The question is which of 8 crystals of space group Cm has a band gap of 0.588 eV, within 0.050 eV. The band gap is calculated with LDA in SIESTA 5.4.2, for one candidate at a time. The structures used here come from an earlier relaxation with PBEsol. For each candidate, the known mean atomic mass is listed below.

```json
[
  {"candidate": "GaIn3P4", "mean atomic mass (u)": 67.3},
  {"candidate": "YGa2BN4", "mean atomic mass (u)": 36.9},
  {"candidate": "GaIn3N4", "mean atomic mass (u)": 58.8},
  {"candidate": "GaIn3Sb4", "mean atomic mass (u)": 112.7},
  {"candidate": "HfSi3Ge2N8", "mean atomic mass (u)": 37.1},
  {"candidate": "YSc3Si6N8O6", "mean atomic mass (u)": 25.0},
  {"candidate": "Ge4SnTe5", "mean atomic mass (u)": 104.7},
  {"candidate": "GaIn3As4", "mean atomic mass (u)": 89.2}
]
```

The choice is guided by earlier results. For crystals of space group Cm, those with a higher mean atomic mass mostly show a smaller band gap.

1. The search begins with YSc3Si6N8O6, which gives 2.394 eV.
2. This lies above the target. A crystal with a higher mean atomic mass is tried next: GaIn3As4, at 89.2 u. The result is 0.000 eV.
3. By a linear estimate, the target needs a mean atomic mass of about 73.4 u. Among the remaining crystals, GaIn3P4 is closest (67.3 u). It gives 0.607 eV.

This crystal fits. Three runs were made in all.